We want the strain along [1-100] under uniaxial stress at which Zn5Se2S3 (R3m) has a mean nearest-neighbour distance of 2.3584 Å. A tolerance of 0.0004 Å is allowed. The runs use PET-MAD-S 1.6 in UPET. Runs are possible only at -2, -1, 0, +1 and +2 %.

First run: +1 %. Result: 2.3659 Å. The current result is too high. We know that stretching a crystal usually moves its atoms apart. So we move to -1 %. The result there is 2.3615 Å. From the last two runs, a linear estimate gives about -2.4 %. The closest setting we can use is -2 %. This gives 2.3584 Å. This meets the target of 2.3584 Å. The search took three runs.